# Searching over the biaxial strain in the (0001) plane for a wanted mean nearest-neighbour distance of MnGaPt (P6_3/mmc)

At which biaxial strain in the (0001) plane does the mean nearest-neighbour distance of MnGaPt (P6_3/mmc) reach 2.498 Å, within 0.001 Å? We answer this with calculations using LDA in VASP. The calculations can be done only at -2.4, -1.6, -0.8 and 0 %.

At 0 %, the first run gives 2.513 Å.

Our value is too high. It is known that stretching a crystal usually moves its atoms apart. This points to −1.6 % as the next setting. With −1.6 %, the value is 2.498 Å. The value lies within the tolerance. We stop after two runs.